### Searching among crystals that contain ruthenium for a chosen maximum zone-centre phonon frequency without LO shift

The question here is which of 13 crystals that contain ruthenium has a maximum zone-centre phonon frequency without LO shift of 164.63 cm⁻¹, to within 20.00 cm⁻¹. I calculated the maximum zone-centre phonon frequency without LO shift of the candidates one after another with MACE-MPA-0, using MACE.

Earlier calculations provide the mean nearest-neighbour distance for each of the candidates. These values are collected in the table below.

```
candidate,mean nearest-neighbour distance (Å)
Sr2ZrRuO6 (I4/m),2.1466
NbRu (CsCl type),2.7573
CoIrRuSi6 (I4mm),2.3821
Co3Ni2Ru (P3m1),2.4848
Ba2MnRuBi4 (I-4m2),3.0968
Ca2RuBiO6 (Fm-3m),2.1902
TiRuMo2N4 (P3m1),2.1297
Ru2AsP (Pmc2_1),2.3298
V2RuMo (Heusler),2.6344
LaYRu6Sn4 (P6/mmm),2.7703
ZrRu2MoN2 (P4mm),2.0875
EuPdRuAs2 (P4/nmm),2.6732
CoRu2Sn (Heusler),2.6676
```

Among crystals that contain ruthenium, a larger mean nearest-neighbour distance has in earlier calculations mostly gone together with a lower maximum zone-centre phonon frequency without LO shift, and I relied on this to choose the next candidate.

I started the search with ZrRu2MoN2, whose maximum zone-centre phonon frequency without LO shift came out as 525.69 cm⁻¹.

The value exceeds the target. I therefore chose a candidate with a larger mean nearest-neighbour distance, namely V2RuMo (2.6344 Å), and obtained 251.53 cm⁻¹.

A linear estimate from the last two results places the target near a mean nearest-neighbour distance of 2.8077 Å. The nearest remaining candidate is LaYRu6Sn4, with 2.7703 Å, which gave 255.06 cm⁻¹.

The result for LaYRu6Sn4 moved away from the target, contrary to the rule of thumb, so the mean nearest-neighbour distance is evidently not all that matters. I continued the search nonetheless. With the result too high, I selected Ba2MnRuBi4, which has a larger mean nearest-neighbour distance of 3.0968 Å. It yielded 155.15 cm⁻¹.

At 155.15 cm⁻¹, the 164.63 cm⁻¹ target is met by Ba2MnRuBi4. In all, the search required four runs.